### Worked exercise: finding the biaxial strain in the (0001) plane that gives SiSnC2 (P3m1) a chosen volume per atom

The task is to find the biaxial strain in the (0001) plane that brings the volume per atom of SiSnC2 (P3m1) to 13.030 Å³, within 0.040 Å³. Each run is a calculation with PBE in GPAW 26.7.0. Only the settings -1.6, -0.8, 0, +0.8 and +1.6 % are available for the calculations.

A first calculation at 0 % yields 13.373 Å³. We have a value that is too high. It is known that stretching a crystal usually gives it more volume. That points the search toward −1.6 %. With −1.6 % we obtain 13.009 Å³. The tolerance is met. The search took two runs.